Finding the biaxial strain in the (111) plane that gives TiC (rock salt) a chosen density

In this example we want to find the biaxial strain in the (111) plane at which the density of TiC (rock salt) comes to 4.893 g/cm³, within 0.009 g/cm³. We answer this with calculations using GFN1-xTB in tblite 0.8.0. Only 0, +1, +2 and +3 % are available as settings for the runs, and any answer must be chosen from among them.

Our first calculation, at +1 %, yields 5.013 g/cm³. With a value that is too high, we can use what physics tells us to pick the next setting. In this case stretching a crystal usually lowers its density, which points toward +3 %, and that setting gives 4.895 g/cm³. That result is close enough to the target, 4.893 g/cm³, and the search ends after two runs.